Pressure and the lattice parameter a of Rb (bcc): locating a target value

The task is to find the pressure at which Rb (bcc) has a lattice parameter a of 4.6068 Å. A deviation of 0.0600 Å is allowed. Each run is a calculation with PET-OMAD-S, done in UPET 0.3.1. Calculations are available only at 0, 2, 4, 6 and 8 GPa.

The first run is at 0 GPa. It gives 5.5291 Å. The value so far is too high. We know that pressure usually shortens the lattice parameters. So the next setting is 2 GPa, on the side this points to. It gives 4.8865 Å. We moved in the right direction but fell short. We go on to 6 GPa. The result is 4.4076 Å. Draw a straight line through the last two results. It meets the target near 4.3 GPa. We run at 4 GPa, the closest setting. The result is 4.5870 Å. The result lies within the tolerance. We are done after four runs.